# Finding the biaxial strain in the (001) plane that gave TiWSi4 (Amm2) a set density

Goal: a density of 6.786 g/cm³ (within 0.006 g/cm³) for TiWSi4 (Amm2), to be reached by adjusting the biaxial strain in the (001) plane. All runs used SevenNet-0 in SevenNet 0.13.0. We could run the calculations at -0.8, 0, +0.8 and +1.6 %, and at no other settings.

Started at 0 %. Result: 6.742 g/cm³. Since the value was too low and stretching a crystal usually lowers its density, the setting was moved to -0.8 %. That run gave 6.788 g/cm³.

This result was close enough to the target of 6.786 g/cm³, within the tolerance, and the search was finished. Interpolated between runs: exactly 6.786 g/cm³ at about -0.765 %.